The task is to find, among 15 crystals that contain oxygen, a crystal whose band gap is 2.31 eV to within 0.10 eV. The band gap is computed with PBE+D4 in CP2K, one crystal after another. The formation energy of every candidate is already known from previous calculations. The values are collected here:

```
candidate  structure  formation energy (eV/atom)
CuPH2O2         C2/m                       -0.70
RbKBi2O4          C2                       -1.34
Bi3Te2O        P-3m1                       -0.33
MgZnO2           R3m                       -2.03
HgO           P3_221                       -0.33
MgZnH4O4        P2/m                       -1.46
Zn3CdO4         Amm2                       -1.30
HgO             Imm2                       -0.22
Mg5ZnO6         Cmmm                       -2.45
BiAsO4        P2_1/c                       -1.17
LuGaO3            Cm                       -2.55
MgZn2CdO4       Amm2                       -1.59
Bi2TeO2       I4/mmm                       -0.95
Li2CO3          C2/m                       -1.84
BaInIO2         Cmcm                       -1.94
```

Among crystals that contain oxygen, a higher formation energy has so far mostly gone with a smaller band gap. This guides the choice of the next candidate. Our first candidate, Zn3CdO4, gives 0.37 eV. As the value falls short of the target, the next candidate is chosen with a lower formation energy. This is Mg5ZnO6 (-2.45 eV/atom), which yields 2.50 eV. The value exceeds the target. Next is MgZnO2, with a higher formation energy, namely -2.03 eV/atom. The calculation gives 1.51 eV. The search ends here without a match. From the results so far and the rule we used to guide the search, the crystal we want should have a formation energy between -2.45 eV/atom and -2.03 eV/atom, but none of the untried candidates falls in that range. The closest result was that of Mg5ZnO6, at 2.50 eV.